The question is which of 11 crystals that contain nitrogen has a volume per atom of 16.8 Å³, within 0.6 Å³. The volume per atom is calculated with PBE in VASP, one candidate at a time. For all candidates, the mean atomic mass is available beforehand:

| candidate | structure | mean atomic mass (u) |
|---|---|---|
| C3N | P6_3/mcm | 12.51 |
| LiPr3N2 | I4/mmm | 76.28 |
| Nb3N4 | P-43m | 47.82 |
| KZrN | P4/mmm | 48.11 |
| B3N | ReO3 type | 11.61 |
| GeN | C222_1 | 43.32 |
| Ca2Ge3N | P-4m2 | 52.01 |
| GaAlN2 | Pna2_1 | 31.18 |
| ZrNb2N4 | Pm | 47.58 |
| Na3LaN2 | P-4m2 | 39.32 |
| Mg3Sn2N2 | P-62m | 48.34 |

Within crystals that contain nitrogen, those with a higher mean atomic mass have mostly shown a larger volume per atom in earlier results, and the selection follows this rule. Calculation starts with ZrNb2N4, whose volume per atom comes out at 12.3 Å³. Since the result falls short of the target, the next choice is Ca2Ge3N, whose mean atomic mass of 52.01 u is higher. It yields 29.8 Å³. Following a straight line through the two latest results, the target lies at a mean atomic mass near 48.72 u, so Mg3Sn2N2 (48.34 u), the nearest remaining candidate, is tried and gives 25.1 Å³. The value is too high, which points to a lower mean atomic mass. The next candidate, Nb3N4 at 47.82 u, gives 14.9 Å³. The value is too low, which points to a higher mean atomic mass. The next candidate, KZrN at 48.11 u, gives 24.8 Å³. The results so far, read with the rule that directed the search, narrow the mean atomic mass of the wanted crystal to the range from 47.82 u to 48.11 u. No candidate not yet computed falls within it, so the search ends here after five runs. The best approach to the target of 16.8 Å³ was 14.9 Å³, obtained for Nb3N4.